The question is which of 10 crystals of space group I4mm has a maximum zone-centre phonon frequency without LO shift of 325.75 cm⁻¹, within 20.00 cm⁻¹. I calculated candidates one at a time using PBEsol in the unnamed plane-wave code.

For each candidate, the bulk modulus from earlier calculations is as follows.

| candidate | bulk modulus (GPa) |
|---|---|
| BaZn3Ga | 53 |
| ZrHfAlN3 | 261 |
| BaGa3Pt | 72 |
| Ti2NbC2N | 295 |
| AlNiPt | 207 |
| SrZn3Ga | 59 |
| ZrTaCu | 149 |
| CaZn3Ga | 65 |
| HfWSi | 189 |
| TiWGe | 198 |

For crystals of space group I4mm, earlier results point to a pattern: a higher bulk modulus usually comes with a higher maximum zone-centre phonon frequency without LO shift. That is what I went by here.

1. First candidate: ZrHfAlN3, with 650.35 cm⁻¹.
2. Too high. I moved to BaGa3Pt, whose bulk modulus is lower at 72 GPa, and got 185.43 cm⁻¹.
3. By a straight line through the two latest results, the target lies near a bulk modulus of 129 GPa. So next is ZrTaCu, at 149 GPa: 193.79 cm⁻¹.
4. Since the result is below the target, I picked TiWGe, with a higher bulk modulus of 198 GPa. Its result is 290.15 cm⁻¹.
5. From a linear estimate over the last two runs, the bulk modulus should be about 216 GPa. The closest remaining candidate is AlNiPt at 207 GPa, which gives 334.60 cm⁻¹.

That matches the target of 325.75 cm⁻¹ within the tolerance, so this crystal is the one, found after five runs.